Which of these 12 crystals of space group I4/mmm that contain carbon has a density of 14.48 g/cm³, within 0.40 g/cm³? We calculate the density one candidate at a time with PBE in GPAW 26.7.0. Listed below is the known mean atomic mass for each of the candidates.

| candidate | mean atomic mass (u) |
|---|---|
| MoC2 | 39.99 |
| Zr2WC3 | 67.05 |
| LaNi2B2C | 48.32 |
| Hf2WC3 | 96.14 |
| HfTa2C3 | 96.07 |
| YNi2B2C | 39.99 |
| LaRh2B2C | 63.06 |
| YPd2B2C | 55.90 |
| Ti2WC3 | 52.60 |
| CaC2 | 21.37 |
| BaC2 | 53.78 |
| Ta2WC3 | 96.96 |

For crystals of space group I4/mmm that contain carbon, earlier results point to a pattern: when the mean atomic mass is higher, the density is mostly higher as well. We choose candidates with that in mind.

Starting with LaNi2B2C, we get 6.81 g/cm³.

Since that is too low, we choose Ta2WC3, with a higher mean atomic mass of 96.96 u, and obtain 14.68 g/cm³.

That is close enough to 14.48 g/cm³. This crystal is the answer, and the search took two runs.